The target is a density of 4.5 g/cm³, within 0.2 g/cm³, and the candidates are 14 crystals that contain aluminium. Calculations with r2SCAN in VASP are run for one of them at a time. The following table shows the mean atomic mass, which is known for every candidate.

```
candidate       structure  mean atomic mass (u)
Al2NiRh           Heusler                  53.9
Ti4AlSi4Ge3            C2                  45.7
AlBiO3              P-3m1                  56.8
AlBP2                 R3m                  24.9
Al5InAs6             C222                  58.3
AlGaCu2Se4            I-4                  67.5
LuSc2AlO6           P-6m2                  38.8
TaAl               P4/mmm                 104.0
NaAlSiO4             P6_3                  20.3
Ti5Al10Ru            P4mm                  38.1
AlCoCu2             P-3m1                  53.3
Al4As3N              Amm2                  43.3
Al3Ga6In2SbP12         C2                  50.9
Al2In4As5P           P3m1                  76.6
```

Earlier results for crystals that contain aluminium show that those with a higher mean atomic mass mostly have a higher density, and this guides the choice.

The search begins with NaAlSiO4, whose density turns out to be 2.4 g/cm³. Too low. The next candidate, Al4As3N, has a higher mean atomic mass of 43.3 u and gives 3.8 g/cm³. If we draw a straight line through the last two results, the target falls at a mean atomic mass of roughly 54.8 u. The closest candidate left is Al2NiRh, at 53.9 u, which yields 7.1 g/cm³. From a linear estimate based on the last two results, the target lies at a mean atomic mass of about 45.5 u. The nearest remaining candidate, Ti4AlSi4Ge3 with 45.7 u, gives 5.1 g/cm³. After four runs, the search ends without a match. Going by the results so far and the rule we used to guide the search, the crystal we want should have a mean atomic mass between 43.3 u and 45.7 u. None of the untried candidates lies in that interval. The closest result was that of Ti4AlSi4Ge3, at 5.1 g/cm³.